# A search over crystals of four elements for a target minimum direct gap

Take 12 crystals of four elements. We look for a minimum direct gap of 0.93 eV, with a tolerance of 0.06 eV. We calculate one crystal after another with rVV10 in Quantum ESPRESSO.

Here is the volume per atom of each candidate. We know these from earlier calculations.

\begin{tabular}{lrr}
\hline
candidate & structure & volume per atom (Å³) \\
\hline
H2C11OF4 & P-1 & 10.362 \\
H3C8N2O2 & P2\_1 & 10.392 \\
YPbPI2 & P-6m2 & 42.286 \\
In3GeSbS7 & P3m1 & 23.111 \\
PbAs2Te2Se2 & R-3m & 28.138 \\
CaMgC2O6 & R-3 & 10.817 \\
ScGe2SbSe5 & P3m1 & 25.115 \\
WMoTe3S & P3m1 & 24.393 \\
YAl2InN4 & P-42m & 13.821 \\
BaAlSiH & P3m1 & 21.497 \\
Sc3GeSbSe7 & P3m1 & 25.362 \\
BaCaTi2O6 & P4/mmm & 12.431 \\
\hline
\end{tabular}

Here is a rule of thumb for crystals of four elements. When the volume per atom is larger, the minimum direct gap is mostly smaller. Earlier results support this, and we use it to choose.

1. Take CaMgC2O6 first. It gives 5.42 eV.
2. Too high. We move to PbAs2Te2Se2, whose volume per atom is larger at 28.138 Å³. That gives 0.16 eV.
3. The last two results define a straight line. That line reaches the target near a volume per atom of 25.602 Å³. So we take Sc3GeSbSe7, at 25.362 Å³, and get 0.90 eV.

That result falls inside the tolerance. The search ends here with this crystal, after three runs.